Which of 11 crystals of space group R3m that contain selenium has a density of 5.518 g/cm³, to within 0.090 g/cm³? Each candidate is calculated in turn with PBEsol in SIESTA. The mean atomic mass of each candidate is already known and is listed below.

```
candidate,mean atomic mass (u)
Zn4CdSeS4,58
CdSe,96
Mg2Zn3SeS4,45
NbCu3Te3Se,93
Zn4Te3Se,90
Ge4PbTe2Se3,99
SnPbSeS,109
Zn4PbSeS4,68
PtGe4Te2Se3,98
Zn2TeSe,84
Cd4TeSeS2,90
```

For crystals of space group R3m that contain selenium, previous results suggest that the density is mostly higher when the mean atomic mass is higher, and the candidates are chosen with this in mind.

The search starts with Ge4PbTe2Se3, which gives 6.441 g/cm³.

Since this lies above the target, the next candidate is Zn2TeSe, with a lower mean atomic mass of 84 u. It gives 5.422 g/cm³.

This is too low, so a crystal with a higher mean atomic mass is tried next: Zn4Te3Se, whose mean atomic mass is 90 u. It gives 5.495 g/cm³.

With this result the crystal sought has been found, and the search ends.